The task is to find, among 12 crystals of space group Cmmm, one whose degree of spin polarisation near the Fermi level is 80.61 % within 3.00 %. Candidates are calculated one by one with PBEsol, using the unnamed plane-wave code. As a starting point, the mean nearest-neighbour distance of each candidate is taken from earlier calculations and shown in the table.

```
candidate  mean nearest-neighbour distance (Å)
Fe7Ni                                    2.421
VAsF                                     2.153
Fe4Co3Pt                                 2.441
MnCr5                                    2.424
VPF                                      2.115
Ni3Pd                                    2.533
HfVO4                                    1.951
VNF                                      1.917
Fe7Co                                    2.420
VSbO4                                    1.987
TiTaO4                                   1.996
Fe5Ni                                    2.410
```

In the search that follows, one guide is the trend seen earlier for crystals of space group Cmmm: where the mean nearest-neighbour distance is larger, the degree of spin polarisation near the Fermi level is mostly lower.

The search starts with HfVO4. Its degree of spin polarisation near the Fermi level is 99.99 %. Since the value exceeds the target, the search moves to VPF, whose mean nearest-neighbour distance of 2.115 Å is larger. Its result is 60.06 %. A straight line through the last two results puts the target at a mean nearest-neighbour distance of about 2.031 Å. Of the crystals left, TiTaO4 comes nearest, at 1.996 Å, and gives 38.63 %. Contrary to the rule of thumb, TiTaO4 lies further from the target than the previous candidate. The mean nearest-neighbour distance alone does not decide the outcome, and the search goes on. Since the value falls short of the target, the search moves to VSbO4, whose mean nearest-neighbour distance of 1.987 Å is smaller. Its result is 82.24 %. This crystal is the one sought, and the search ends after four runs.